Runs with PW91 in GPAW 26.7.0 search for the pressure that brings the volume per atom of SrAl2Si2 (P-3m1) to 22.28 Å³, within 0.07 Å³. Runs are possible only at 0, 1, 2 and 3 GPa.

At 0 GPa, the first result is 22.82 Å³. The value so far is too high. Since pressure lowers the volume per atom, the next setting is 2 GPa. It gives 22.09 Å³. With the target bracketed by 0 GPa and 2 GPa, 1 GPa is tried next. Result: 22.44 Å³. No setting hits the target. 1 GPa and 2 GPa are neighbours, and 22.28 Å³ lies between their results, but neither result is within the tolerance. Closest is 1 GPa, with 22.44 Å³. A straight line between the two reaches 22.28 Å³ at about 1.5 GPa.